## The biaxial strain in the (001) plane at which Al2In3As2P3 (Cm) reaches the wanted in-plane stress

We looked for the biaxial strain in the (001) plane that brings the in-plane stress of Al2In3As2P3 (Cm) to -0.7 GPa, with a tolerance of 0.2 GPa, using PET-OMat-S in UPET 0.3.1. The calculations could be done at -1.5, -0.75, +0.75 and +1.5 % only.

At +1.5 %, the result is 1.6 GPa. Since more stretching needs more tensile stress and our value was too high, it made sense to try +0.75 % next. That run gave 0.8 GPa. From a straight line through the last two runs we expect the target at about -0.66 %. The nearest setting is -0.75 %, giving -0.8 GPa. That lies within the tolerance of the target, so no more runs are needed.